A crystal with a target minimum direct gap among crystals of four elements

Among 15 crystals of four elements, the aim is one with a minimum direct gap of 4.2 eV, within 0.2 eV. Candidates are calculated one after another with r2SCAN+D4 in VASP. The crystal structures had been relaxed with PBEsol before these calculations. The table gives the known mean atomic mass of each candidate.

\begin{tabular}{lrr}
\hline
candidate & structure & mean atomic mass (u) \\
\hline
LiSbSeO & R3m & 55.9 \\
BiSb3Te4Se2 & Cm & 124.3 \\
Li6HS2I & C2 & 23.4 \\
La2I2NCl & P-4m2 & 96.8 \\
AlGa2InO6 & R3 & 37.7 \\
AlGaIn2O6 & P-6m2 & 42.2 \\
MgHg2SeS2 & P3m1 & 94.8 \\
CdBiBrO2 & P2\_1/m & 86.7 \\
Al2GaInSb4 & Pmm2 & 90.7 \\
MgZnCd2O4 & Amm2 & 47.3 \\
Zn3Hg2SeS4 & Imm2 & 80.5 \\
ZnCdHgS3 & P3m1 & 79.1 \\
Sr2CN2Cl2 & C2/m & 40.9 \\
Li4SiCS6 & C2 & 21.7 \\
Al2Ga2AsP3 & Pm & 45.2 \\
\hline
\end{tabular}

The choice of candidates rests on earlier results for crystals of four elements: those with a higher mean atomic mass mostly have a smaller minimum direct gap. The search begins with Al2GaInSb4, whose minimum direct gap is 1.0 eV. Below the target. Li6HS2I has a lower mean atomic mass, 23.4 u, and gives 4.3 eV. This is the crystal I was looking for, so the search ends here.